The goal is an effective hole mass of 2.209 mₑ for ScGaN2 (P3m1), give or take 0.010 mₑ. The question is what pressure gets there. We use LDA calculations in CP2K 2026.2 to find out. Runs were possible at a fixed set of settings only. These were 0, 1.5, 3 and 6 GPa.

A first calculation at 6 GPa gives 2.008 mₑ. With 1.5 GPa, the value is 2.171 mₑ. This setting comes next because the first run, at one end of the range, gave a value that was too low. Only one side was left to try. A linear estimate puts the target at roughly 0.5 GPa. We try 0 GPa, the nearest setting, and get 2.215 mₑ. That meets the target of 2.209 mₑ, so the search is over.